We search 13 crystals that contain gallium for a transverse speed of sound of 2.77 km/s. The tolerance is 0.09 km/s. Candidates are calculated one after the other with LDA in CP2K 2026.2. The known mean atomic masses of the candidates are as follows.

| candidate | structure | mean atomic mass (u) |
|---|---|---|
| Al2GaInO6 | R3 | 33.5 |
| Al3GaO6 | R3 | 24.7 |
| GaSb | wurtzite | 95.7 |
| GaInAsP | Pmm2 | 72.6 |
| GaN | zinc blende | 41.9 |
| GaAs | NiAs type | 72.3 |
| GaIn3BiAs3 | Amm2 | 106.0 |
| AlGaAsP | I2_12_12_1 | 50.7 |
| AlGa2As2N | P3m1 | 55.0 |
| AlGa2As3 | P3m1 | 65.2 |
| AlGa2SbP2 | P3m1 | 58.4 |
| Al3GaSbAs3 | R3m | 62.1 |
| AlGaSbAs | I2_12_12_1 | 73.3 |

This trend holds for crystals that contain gallium in earlier results: a higher mean atomic mass mostly means a lower transverse speed of sound. It guides the next choice. The first candidate is AlGa2SbP2. Its transverse speed of sound comes out at 3.10 km/s. Too high, so a crystal with a higher mean atomic mass is tried: Al3GaSbAs3, at 62.1 u, which gives 3.02 km/s. This is too high, so a crystal with a higher mean atomic mass is next: AlGa2As3, with 65.2 u. It gives 3.04 km/s. The value for AlGa2As3 moved away from the target. Thus mean atomic mass is not the only factor. We go on. Since the value is too high, we try GaInAsP. Its mean atomic mass of 72.6 u is higher. The result is 2.74 km/s. The tolerance is met. The search is complete after four runs.